### Finding the biaxial strain in the (001) plane at which Fe6CoNi5 (P4/mmm) reaches the wanted volume per atom

At which biaxial strain in the (001) plane does the volume per atom of Fe6CoNi5 (P4/mmm) come to 10.942 Å³, within 0.010 Å³? We answer this with PBEsol calculations in VASP 6.6.1. Runs are possible only at 0, +1, +2 and +3 %.

We start at 0 % and obtain 10.770 Å³. So far the result is too low, and stretching a crystal usually gives it more volume. The search therefore moves to +2 %, giving 10.942 Å³. With 10.942 Å³ at +2 %, the target is met after two runs.